**Reaching a chosen minimum optical phonon frequency in Ga2Cu2Se3S (C2) by adjusting pressure**

The question here concerns Ga2Cu2Se3S (C2): what pressure brings its minimum optical phonon frequency to 49.5 cm⁻¹, give or take 0.5 cm⁻¹? Calculations with PET-OMat-S+D3(BJ), carried out in UPET 0.3.1, provide the answer. In answering it, we can draw only on calculations at 0, 1, 2, 3 and 4 GPa, the settings at which runs are possible.

We begin at 0 GPa, where the calculation yields 55.0 cm⁻¹.
The first run already used a setting at one end of the available range, and its value came out too high. Only settings on one side of it are therefore left to try, so the search moves on to 1 GPa, which gives 52.5 cm⁻¹.
From the last two points, a straight line hits the target at about 2.2 GPa. Running at 2 GPa, as close as the settings allow, yields 49.8 cm⁻¹.
With this result inside the tolerance, the search stops, having taken three runs in total.

The following table brings together all of these runs and keeps them in the order in which they were made.

```
pressure (GPa)  min. optical phonon at Γ (cm⁻¹)
0                                          55.0
1                                          52.5
2                                          49.8
```